### Step by step: choosing the strain along [001] under uniaxial stress for a wanted mean nearest-neighbour distance in FeNi3 (Cu3Au type)

In this example we wanted to know at which strain along [001] under uniaxial stress the mean nearest-neighbour distance of FeNi3 (Cu3Au type) reached 2.472 Å, within 0.001 Å. We answered this with r2SCAN calculations in the unnamed code. We restricted ourselves to 0, +0.5, +1 and +1.5 %, because no calculations could be carried out at any other setting.

Our first run was at 0 %. It gave 2.485 Å. We had started at one end of the range, and the result there was already too high. Because no setting lay further out on that side, the search could only continue in the other direction. The next run used +1 % and returned 2.476 Å.

The last two runs defined a straight line, which met the target at about +1.44 %. We chose +1.5 % as the nearest setting, and it gave 2.472 Å. The value lay within the tolerance, and the search was complete after three runs.

The runs described so far are gathered in the following table, in the order in which they were done.

| strain (%) | mean nearest-neighbour distance (Å) |
|---|---|
| 0 | 2.485 |
| 1 | 2.476 |
| 1.5 | 2.472 |